# Finding the strain along [111] under uniaxial stress at which LaAlO3 (cubic perovskite) reaches a given density

The question is at which strain along [111] under uniaxial stress the density of LaAlO3 (cubic perovskite) reaches 6.412 g/cm³, within 0.007 g/cm³. I answered it with PBE calculations in SIESTA 5.4.2. The available settings for runs are -1.6, -0.8, 0, +0.8 and +1.6 %, and no others.

The first run, at 0 %, gives 6.362 g/cm³. The value so far is too low. Since stretching a crystal usually lowers its density, the next run was -0.8 %, which gave 6.396 g/cm³. The value moved toward the target but did not reach it. At -1.6 %, further along, it is 6.431 g/cm³. The search ends without a setting inside the tolerance. -1.6 % and -0.8 % are neighbours, and 6.412 g/cm³ falls between their results, yet both miss it. -0.8 % comes closest with 6.396 g/cm³. Interpolating linearly between the two gives about -1.17 % for 6.412 g/cm³.